Among 16 films with (100) faces, I searched for one with an ionisation energy of 5.29 eV, within 0.20 eV. The calculations used PBEsol in GPAW 26.7.0, one candidate per run.

I looked up the band gap for each candidate in earlier calculations. The table below lists them.

```
candidate,crystal structure,film,band gap (eV)
BaSeO3(100),P2_1/m,8.9 Å,3.952
BaSrHf2O6(100),I-42m,8.7 Å,3.570
CuSbS2(100),Pnma,6.0 Å,0.247
SnPb2Se3(100),I4/mmm,4.3 Å,1.184
Ga3Sb2As(100),Imm2,4.2 Å,1.100
KCuS2(100),Cmcm,8.1 Å,0.311
SiGe(100),Iba2,"6.8 Å, H-capped",0.494
WO3(100),P4/ncc,5.3 Å,2.531
GePbSeS(100),Pmn2_1,4.0 Å,1.102
SiO2(100),P4_32_12,5.0 Å,6.103
ZrHfSe4(100),I-4m2,5.3 Å,0.771
MgScSe2I(100),I-4m2,4.3 Å,1.702
SnSiO4(100),I-4,10.5 Å,2.571
Zn6Te5Se(100),C2,19.1 Å,1.423
SiGe3(100),P-4m2,"9.9 Å, H-capped",0.918
Al2O3(100),C2/m,17.3 Å,4.273
```

Among films with (100) faces, a larger band gap mostly goes with a higher ionisation energy. That is what earlier results show. It guided my choice here.

SiO2(100) came first. Its ionisation energy is 8.36 eV. The value is too high. Next came WO3(100), with a smaller band gap of 2.531 eV. That gives 8.40 eV. WO3(100) took the result further from the target. That shows the band gap is only a rough guide. Since the value is too high, a crystal with a smaller band gap is chosen next. This is CuSbS2(100), with 0.247 eV, and it gives 5.02 eV. Joining the last two results with a straight line, the target falls at a band gap of about 0.429 eV. Of the remaining crystals, SiGe(100) is closest, at 0.494 eV. It gives 4.20 eV. With SiGe(100), the rule of thumb failed. Other factors besides band gap matter here. To bring the value up, we pick a crystal whose band gap is larger: MgScSe2I(100), at 1.702 eV. The result is 5.19 eV. That matches the target of 5.29 eV. The search ends with this crystal, after five runs.